### On the dependence of the minimum direct gap of ZnAg2SnS4 (I-4) on pressure

The question taken up next concerns ZnAg2SnS4 (I-4): which pressure gives it a minimum direct gap of 1.80 eV, to within 0.01 eV? It is settled by calculations with TASK in VASP. Relaxation of the crystal structures had been carried out with HSE06 before the present calculations. Calculations are available at 0, 2, 4 and 8 GPa and at no other settings.

We begin at 0 GPa, where the calculation yields 1.66 eV. The first run was placed at one end of the range of settings, and its result came out too low. Only settings on one side are left to try, so the search moves to 2 GPa, which gives 1.69 eV. Fitting a straight line to the last two runs gives an estimate of about 9.3 GPa for the target. With 8 GPa as the nearest available setting, the result is 1.80 eV. With this result inside the tolerance, the search stops here, having taken three runs.